The task was to set the biaxial strain in the (001) plane so that LiCrRu2 (Heusler) had a maximum zone-centre phonon frequency without LO shift of 511.0 cm⁻¹, within 0.6 cm⁻¹. Calculations with PET-MAD-S 1.6 in UPET answered it. Runs were possible only at -1, -0.5, 0, +0.5 and +1 %.

The first run was at +1 %. It gave 503.9 cm⁻¹. The first run had used the setting at one end of the range. Its result was too low. Only settings on one side were left. The next was +0.5 %. It gave 505.5 cm⁻¹.

A linear estimate put the target at about -1.22 %. The next run used -1 %, the nearest setting. Result: 515.0 cm⁻¹. Fitting a straight line to the last two points gave about -0.37 %. At -0.5 %, the nearest available setting, the value was 510.8 cm⁻¹. The result was close enough to the target of 511.0 cm⁻¹. The search ended after four runs.